The electron affinity of Ge2SnC3 (Imm2) is to be brought to 1.766 eV, within 0.050 eV, by choice of the thickness of a hydrogen-capped film with (010) faces. Runs at several settings are calculated with PBE in CP2K. The calculations were done on structures that had previously been relaxed with PBEsol. Runs can be performed at the following settings only: 5, 10, 15 and 20 Å.

The search is started at 15 Å, where 2.640 eV results. This is too high, and with one run it is not yet known which way to go. A second run is made at 10 Å, giving 2.338 eV. The value moved toward the target without reaching it. Going further, to 5 Å, gives 1.769 eV. The result lies close enough to the target, and no further runs are needed. In total, three runs were made.

The table below lists every run described above, in the order in which it was performed.

```
thickness (Å)  electron affinity (eV)
15                              2.640
10                              2.338
5                               1.769
```